For SiC (P6_3mc), we vary the biaxial strain in the (0001) plane until the in-plane stress matches 5.7 GPa within 0.6 GPa. All runs use PET-OMat-S in UPET. The available settings are limited to -1, -0.5, +0.5 and +1 %.

A first run at -0.5 % gives a value of -2.9 GPa. We know that more stretching needs more tensile stress. As the present value is too low, the search continues with +0.5 % and obtains 2.8 GPa. A straight line through the last two runs reaches the target at about +1.01 %. The nearest available setting is +1 %, which gives 5.5 GPa. This lies within the tolerance of the target, and the search ends here.

The following table collects every run from this section, in the order of execution.

| strain (%) | in-plane stress (GPa) |
|---|---|
| -0.5 | -2.9 |
| 0.5 | 2.8 |
| 1 | 5.5 |